This section looks for a work function of 4.031 eV, within 0.060 eV, among 15 films with (010) faces that contain silicon. We compute the work function of each candidate separately, with PBEsol in VASP. The table below gives the mean nearest-neighbour distance of every candidate. These values come from earlier calculations.

```
candidate        crystal structure                     film  mean nearest-neighbour distance (Å)
Ni2PdSi3(010)                    –  10 Å, Pd at the surface                                2.330
HfMoSi(010)                   Pnma                    3.5 Å                                2.464
TiSi2(010)                    Fddd                    8.2 Å                                2.493
TaNbW2Si8(010)                Cmm2                    4.0 Å                                2.491
TiTaSi4(010)                  Amm2                    5.3 Å                                2.487
ZrHfSi2(010)                Pmc2_1                   15.7 Å                                2.560
ZrWSi2(010)                 Pmc2_1                   14.9 Å                                2.514
CoCuSi2(010)                Pmn2_1                   15.5 Å                                2.286
Si3GeC2(010)                    Cc                   15.2 Å                                1.958
Hf2SiSn(010)                P2_1/m                    3.9 Å                                2.714
PdSi(010)                     Pnma                    3.5 Å                                2.328
Ti2NiPtSi2(010)             P2_1/m                    5.6 Å                                2.378
TiIrSi2(010)                P2_1/m                    4.0 Å                                2.489
Si2As2O(010)                Cmc2_1                    9.5 Å                                1.937
Al2WMoSi2(010)                   –   8 Å, Al at the surface                                2.587
```

For films with (010) faces that contain silicon, a larger mean nearest-neighbour distance mostly goes with a smaller work function. The search uses this trend to pick candidates.

The first candidate is PdSi(010). Its work function comes out at 4.665 eV.

The value exceeds the target. A larger mean nearest-neighbour distance is called for. Al2WMoSi2(010) has 2.587 Å and gives 3.322 eV.

The last two results suggest, on a straight line, a mean nearest-neighbour distance of about 2.450 Å. So HfMoSi(010) comes next, with 2.464 Å. It gives 3.991 eV.

This meets the target of 4.031 eV, so the search ends here.